Calculations with HSE06@PBE in GPAW are used to find the thickness of a film with (100) faces at which the electron affinity of Zn5Te4Se (I-4) matches 3.74 eV, with a tolerance of 0.01 eV. The calculations were performed on crystal structures that had first been relaxed with PBEsol. Runs were possible at 4.7, 9.5, 14.2 and 18.9 Å only, and the discussion below is confined to these settings.

A first run is made at 9.5 Å, yielding 3.58 eV. Because the value is too low and one run does not show which way to move, a second setting, 14.2 Å, is tried. The result there is 3.70 eV. Proceeding in the same direction, as the last step was insufficient, the next run at 18.9 Å yields 3.73 eV. This is sufficiently close to the target value of 3.74 eV, and the search ends here.